### Choice of biaxial strain in the (001) plane for a required minimum direct gap in ZrTiO4 (I-4m2)

Task: find the biaxial strain in the (001) plane at which the minimum direct gap of ZrTiO4 (I-4m2) reaches 2.995 eV, within 0.009 eV. Calculations use r2SCAN in the unnamed code. Results can be obtained only for -1, 0, +1 and +2 %.

At +1 %, the first calculation gives 2.866 eV.

The value is below target. To find the direction, we run at +2 %. Result: 2.818 eV.

A straight line through the last two runs reaches the target at about −1.7 %. The nearest available setting is −1 %. It gives 3.001 eV.

The result is close enough to 2.995 eV. The search ends here, after three runs.

Run log, in chronological order:

```
strain (%)  minimum direct gap (eV)
1                             2.866
2                             2.818
−1                            3.001
```